### Adjustment of share of B replaced by Ga to meet a volume per atom specification for BN (zinc blende)

Target: a volume per atom of 7.0 Å³ for BN (zinc blende), within 0.3 Å³. The setting varied is share of B replaced by Ga, and the volume per atom is calculated with PET-OMAD-S using UPET. Runs are available only at 0, 25, 50, 75 and 100 %.

Run 1 was made at 50 % and gave 8.4 Å³. Too high. With only one point the direction is unclear, so 75 % was tried next, giving 9.8 Å³. Drawing a straight line through the last two results puts the target near 25 %. At 25 %, the nearest setting available, the result is 7.1 Å³. The result meets the target (7.0 Å³) within tolerance. Search complete.